The task is to find the strain along [11-20] under uniaxial stress at which the volume per atom of Ca2IN (R-3m) reaches 21.769 Å³, within 0.020 Å³. Each run is a PBEsol calculation in Quantum ESPRESSO 7.5. Only the settings -3, -2, -1 and 0 % are supported for runs.

The search starts at 0 %, where the result is 22.015 Å³. The result is too high, and because stretching a crystal usually gives it more volume, the search moves to -1 %. This run gives 21.895 Å³. A straight line through the last two runs reaches the target at about -2.1 %. The nearest available setting is -2 %, which gives 21.773 Å³. This value is close enough to the target, and the search stops here.